Search among crystals that contain tellurium for a target elastic constant C44

This search covers 12 crystals that contain tellurium. It looks for an elastic constant C44 of 22.70 GPa, within 0.60 GPa. Each run is a SevenNet-l3i5+D3(BJ) calculation in SevenNet for a single candidate. Input data: the mean nearest-neighbour distance of each candidate, from earlier calculations.

```
candidate           mean nearest-neighbour distance (Å)
Bi2Te3 (R-3m)                                      3.11
BiSbTe2Se (R3m)                                    3.02
MgCd3Te2Se2 (P3m1)                                 2.70
WTeSe (P-6m2)                                      2.63
Cd3HgTe2Se2 (P3m1)                                 2.72
MgCdTe2 (I-42d)                                    2.78
BaMgTeSe (R3m)                                     2.97
InBiTeSe2 (R3m)                                    2.89
Na3SbTe4 (I-43m)                                   2.94
ZnHgTeSe (R3m)                                     2.56
AgInTe2 (I-42d)                                    2.78
ZnCd3Te2Se2 (P3m1)                                 2.66
```

Earlier results cover crystals that contain tellurium. Within this group, the elastic constant C44 is mostly higher when the mean nearest-neighbour distance is larger. This trend guides the next choice.

1. The search starts with Bi2Te3. The calculated elastic constant C44 is 24.57 GPa.
2. The last result is too high. A crystal with a smaller mean nearest-neighbour distance is next. This is BiSbTe2Se, with a mean nearest-neighbour distance of 3.02 Å. It gives 22.78 GPa.

This is the crystal looked for. The search concludes.